**Finding a target band gap in crystals of space group P-3m1**

This search covers 10 crystals of space group P-3m1. The target is a band gap of 1.305 eV, within 0.090 eV, and each candidate gets its own TASK run in GPAW 26.7.0. Before the calculations, the structures were relaxed with PBEsol.

We already have the mean atomic mass for each crystal, listed below.

| candidate | mean atomic mass (u) |
|---|---|
| CaCd2P2 | 65.37 |
| Sn3Se2S | 91.02 |
| SrMg2As2 | 57.21 |
| SrZn2N2 | 49.28 |
| Rb2CuSbCl6 | 56.89 |
| Sr3ZrTi2O9 | 39.59 |
| Mg3Sb2 | 63.29 |
| Mg4ZnCdO6 | 30.92 |
| CaCd2Sb2 | 101.68 |
| SrZn2As2 | 73.64 |

Among crystals of space group P-3m1, mean atomic mass and band gap mostly move in opposite directions: a higher mean atomic mass tends to mean a smaller band gap. This guides our choice. We start with SrMg2As2, which gives 2.472 eV. Since the result is too high, the next candidate has a higher mean atomic mass: SrZn2As2, at 73.64 u, giving 1.273 eV. The result meets the target of 1.305 eV, so this is our crystal.